I need the biaxial strain in the (111) plane at which AlNi (CsCl type) has a maximum zone-centre phonon frequency without LO shift of 307 cm⁻¹, with a tolerance of 1 cm⁻¹. To find it I ran PET-MAD-S 1.6 calculations in UPET at several settings. My runs are limited to 0, +1.5, +3 and +4.5 %.

At 0 % the result is 303 cm⁻¹.

I began at one end of the available settings. The value was too low, so the only settings left to try were on one side, and I continued with +1.5 %. It gave 307 cm⁻¹. The result is within tolerance of the target, so no further runs are needed. Total: two runs.